Among 13 crystals of space group I-42d, the search looks for a minimum optical phonon frequency of 40.5 cm⁻¹, within 3.0 cm⁻¹. Each candidate receives its own calculation with PBE in the unnamed code. For each candidate, the mean nearest-neighbour distance is already known from earlier calculations:

```
candidate,mean nearest-neighbour distance (Å)
GaCuSe2,2.44
InAgSe2,2.65
KInSe2,2.79
GaCuTe2,2.62
HfSi2N4,1.80
LiAgF2,2.00
Hf2GeN4,1.93
MgCdTe2,2.83
ZrSi2N4,1.80
In2AsP,2.61
GeSn2N4,1.93
InCuSe2,2.50
Si2PbN4,1.81
```

Among crystals of space group I-42d, a larger mean nearest-neighbour distance mostly goes with a lower minimum optical phonon frequency, according to earlier results. The search uses this to choose candidates. GeSn2N4 comes first and gives 84.2 cm⁻¹. Too high. A candidate with a larger mean nearest-neighbour distance follows, namely In2AsP at 2.61 Å, and yields 56.1 cm⁻¹. The value is too high, so MgCdTe2, with a larger mean nearest-neighbour distance of 2.83 Å, comes next and gives 41.6 cm⁻¹. This crystal is the one the search looks for, so the search stops here.